Finding the biaxial strain in the (001) plane that gives La2Mn3AuSi4 (P-4m2) a set volume per atom

Task: find the biaxial strain in the (001) plane at which La2Mn3AuSi4 (P-4m2) has a volume per atom of 16.830 Å³ ± 0.009 Å³, using LDA in the unnamed code. The available settings are 0, +0.5, +1 and +1.5 %, and no others.

Starting point: 0 %, giving 16.712 Å³.

The current result is too low. Because stretching a crystal usually gives it more volume, the step goes to +1 %. It gives 16.829 Å³.

That meets the target 16.830 Å³ within the tolerance. Search complete after two runs.